Search for the pressure that gives ZrTiSi2 (Pmn2_1) a target lattice parameter c

Sought: the pressure at which the lattice parameter c of ZrTiSi2 (Pmn2_1) reaches 5.159 Å, within 0.004 Å. This is answered by calculations with PBE in VASP 6.6.1. The available settings are limited to 0, 2.5, 5 and 7.5 GPa.

The search begins at 0 GPa, which gives 5.184 Å. So far the result is too high. It is known that pressure usually shortens the lattice parameters. The next setting was therefore 5 GPa, which gave 5.132 Å. A linear estimate from the last two runs puts the target near 2.4 GPa. The closest setting available is 2.5 GPa, which gives 5.157 Å. This result lies within the tolerance, so no further runs are needed. Total: three runs.